Of 12 crystals of space group R3m, one is sought whose net spin moment per atom comes to 0.217 μB, within 0.040 μB. Each candidate is calculated in turn with r2SCAN in VASP. The table gives the density of states near the Fermi level of the candidates, known from earlier calculations.

| candidate | DOS within 0.2 eV of the Fermi level (states/eV per atom) |
|---|---|
| Co3Ni3Ir | 1.1 |
| CoCu2Ag2 | 0.4 |
| Co3NiRu | 1.0 |
| Co3Ni3Ru | 1.1 |
| NiBiO3 | 0.1 |
| CoNi3Cu4 | 0.7 |
| HfVSiC | 0.5 |
| CrCdTe2 | 0.5 |
| CoNi3Ag4 | 0.7 |
| CoNi2Cu2 | 0.8 |
| Fe2Co2Pt | 0.8 |
| Ni4PdPt2 | 0.8 |

Earlier results for crystals of space group R3m show that those with a higher density of states near the Fermi level mostly have a larger net spin moment per atom. This guides the choice among the candidates.

Starting with CoNi3Ag4, the result is 0.464 μB. Too high, so the search moves to a lower density of states near the Fermi level. The choice is HfVSiC, with 0.5 states/eV per atom, which gives 0.217 μB. The result lies within the tolerance, so this crystal is the one sought. The search took two runs.